# The biaxial strain in the (001) plane that gives TiV2WN4 (Pmm2) a chosen mean nearest-neighbour distance

At which biaxial strain in the (001) plane does the mean nearest-neighbour distance of TiV2WN4 (Pmm2) reach 2.1138 Å? A deviation of 0.0010 Å is allowed. The runs use PBE in VASP 6.6.1. The settings at which a calculation may be performed are restricted to -1.6, -0.8, 0, +0.8 and +1.6 %.

The first run is at 0 %. It gives 2.1084 Å. So far the result was too low. It is known that stretching a crystal usually moves its atoms apart. That pointed to +0.8 % as the next setting. The run gave 2.1134 Å. The value is close enough to the target. No further runs are needed.